**BN (zinc blende): finding the right thickness of a film with (110) faces for a target ionisation energy**

Goal for BN (zinc blende): find the thickness of a film with (110) faces at which its ionisation energy reaches 6.54 eV, within 0.02 eV. We calculate this with PBEsol in Quantum ESPRESSO. The crystal structures were relaxed beforehand with PBE. The available settings are limited to 3.8, 6.4, 9 and 11.5 Å, and the answer must be sought among these.

Run 1 at 9 Å gives 6.68 eV. Too high so far. To see which direction helps, a second run at 3.8 Å: 6.26 eV.

Since 3.8 Å and 9 Å bracket the target, 6.4 Å is next. Result: 6.55 eV. This falls within the tolerance of the target, and the search ends after three runs.